## Finding a crystal with a set density among crystals of space group Pmmm

This part of the report searches 16 crystals of space group Pmmm for one with a density of 16.2 g/cm³, within 0.4 g/cm³, and the density of each candidate is calculated in turn with PET-OMat-S in UPET 0.3.1. Each candidate is listed below together with its mean atomic mass, which was known in advance.

```
candidate    mean atomic mass (u)
Ru3W                          122
Sc4AlInFe2                     54
Cr3TlB4                        50
NiPdPt2                       139
Ca3La3Sn2                      97
Ti2V2Si3Ge                     44
Mn2HgGe                        96
FeCo2Ni                        58
ZrTi2NbSi4                     49
Mn6CuPt5                      114
Ti3NbSi2Ge2                    55
TiGe3O8                        33
Ba2Li3LaO7                     42
Sc3AlN4                        27
HfTi3                          81
ZrTa3C4                        85
```

Among crystals of space group Pmmm, previous results suggest that when the mean atomic mass is higher, the density is mostly higher too, so this relation was used to select candidates.

1. I started with Mn2HgGe, and its density comes out as 10.1 g/cm³.
2. The result is too low, which points to a higher mean atomic mass. The next candidate is therefore NiPdPt2, with a mean atomic mass of 139 u, and it gives 16.0 g/cm³.

As this falls within the allowed deviation from 16.2 g/cm³, this crystal is the one that was sought, and the search stopped here.